The question for this part of the work was at what strain along [1-100] under uniaxial stress the volume per atom of TaN (WC type) comes to 10.74 Å³, within 0.01 Å³. We answered it with PBEsol calculations in VASP. The set of settings we were able to run comprises 0, +0.75, +1.5 and +2.25 % and nothing else.

A first run at 0 % yielded 10.65 Å³. The value obtained so far was too low, and since stretching a crystal usually gives it more volume, the search moved to +1.5 %, which gave 10.75 Å³. This lies within the tolerance, so the search ended here after two runs.